The task is to find the share of Ge replaced by Sn at which Si3Ge3N8 (Cc) has a mean nearest-neighbour distance of 1.7911 Å, give or take 0.0020 Å. We use r2SCAN in the unnamed code and try one setting after another. Only 0, 33.3, 66.7, 83.3 and 100 % are available as settings for the runs, and any answer must be chosen from among them.

The first run is made at 33.3 % and gives a value of 1.7663 Å.

That lies below the target, and one run alone cannot tell us the direction. A second run at 0 % gives 1.7550 Å.

Since the result got worse, we go in the opposite direction to 66.7 % and obtain 1.7804 Å.

If we draw a straight line through the two most recent results, it meets the target near 95 %. We therefore run at 100 %, the closest available setting, and get 1.8019 Å.

Using a straight line through the last two points, we estimate that the target lies at about 83 %. The run at 83.3 %, the nearest available setting, yields 1.7916 Å.

This is close enough to 1.7911 Å to count as a match, so no further runs are needed. In total we made five runs.